Which of 11 crystals of four elements has an effective electron mass of 0.39 mₑ, within 0.05 mₑ? The effective electron mass is calculated with rSCAN in GPAW 26.7.0, one candidate at a time. The crystal structures were relaxed beforehand with PBE. Below is the band gap of each candidate, taken from earlier calculations.

```json
[
  {"candidate": "GaAgAsCl (I2_12_12_1)", "band gap (eV)": 0.74},
  {"candidate": "CsKTeCl6 (F-43m)", "band gap (eV)": 2.87},
  {"candidate": "Al4Sb2AsP (Pm)", "band gap (eV)": 0.98},
  {"candidate": "Li3PSe2S2 (Fmm2)", "band gap (eV)": 2.10},
  {"candidate": "Cd2SeSO8 (Amm2)", "band gap (eV)": 2.68},
  {"candidate": "AlCuSiSe4 (I-4)", "band gap (eV)": 2.05},
  {"candidate": "LaLuAl2O6 (R3)", "band gap (eV)": 5.67},
  {"candidate": "GaCuAsCl (I2_12_12_1)", "band gap (eV)": 0.50},
  {"candidate": "CaSiGe2S5 (Cm)", "band gap (eV)": 0.68},
  {"candidate": "GaAuAsCl (I2_12_12_1)", "band gap (eV)": 0.57},
  {"candidate": "AlGa4InAs6 (C222)", "band gap (eV)": 0.69}
]
```

The choice among crystals of four elements is guided by earlier results. Within crystals of four elements, a larger band gap mostly comes with a larger effective electron mass.

The search starts with AlGa4InAs6, which gives 0.04 mₑ. Since the value is below the target, Al4Sb2AsP is chosen for its larger band gap of 0.98 eV. Its result is 0.35 mₑ. This crystal meets the target of 0.39 mₑ, so the search stops here.